## Strain along [001] under uniaxial stress as a control on the density of PbTe (rock salt)

Using PBE in Quantum ESPRESSO 7.5, we look for the strain along [001] under uniaxial stress that brings the density of PbTe (rock salt) to 7.767 g/cm³, within 0.005 g/cm³. We treat the settings as a discrete list: 0, +0.5, +1 and +1.5 %. A run at any value outside this list is not possible.

We start with 0 % and obtain 7.868 g/cm³. The last value is too high, and stretching a crystal usually lowers its density. So we step to +1 %, where the calculation returns 7.798 g/cm³. A straight line through the last two runs reaches the target at about +1.44 %. The nearest available setting is +1.5 %, which gives 7.764 g/cm³. This result meets the target within the tolerance, and the search ends.